Finding the biaxial strain in the (010) plane that gives BaMo2Se2O11 (Cmc2_1) a target effective electron mass

Using optB88-vdW in CP2K, we looked for the biaxial strain in the (010) plane at which the effective electron mass of BaMo2Se2O11 (Cmc2_1) equals 2.19 mₑ to within 0.01 mₑ. Only the settings 0, +0.75, +1.5 and +2.25 % are available for runs, so the search is limited to these.

The first run, at 0 %, gives 2.11 mₑ. The first run used the setting at the very end of the range, and its result came out too low. That leaves only the settings on one side of it, so the next run used +0.75 %, which gave 2.12 mₑ. That moved in the right direction without reaching the target, so we continue to +2.25 % and get 2.23 mₑ. From a straight line through the previous two points, the target should lie at roughly +1.70 %. Running at the nearest setting, +1.5 %, gives 2.17 mₑ. We have to stop here without a match. The settings +1.5 % and +2.25 % sit next to each other, and their results bracket the target of 2.19 mₑ, but both miss it by more than the tolerance allows. The better one is +1.5 %, at 2.17 mₑ, and a straight line between them crosses the target near +1.75 %.